For ScAl2GaO6 (R3), the biaxial strain in the (11-20) plane is varied until the calculated mean nearest-neighbour distance equals 1.9182 Å within 0.0009 Å. All runs use MACE-MPA-0 in MACE. Calculations are available only at the settings -1.6, -0.8, 0, +0.8 and +1.6 %.

Starting at 0 %, the calculation produces 1.9255 Å. At this stage the value was too high. It is known that stretching a crystal usually moves its atoms apart. The search therefore turned to −0.8 %, and the result was 1.9181 Å. That result is within the tolerance, and the search is complete after two runs. If the results are interpolated, the setting that gives exactly 1.9182 Å is about −0.789 %.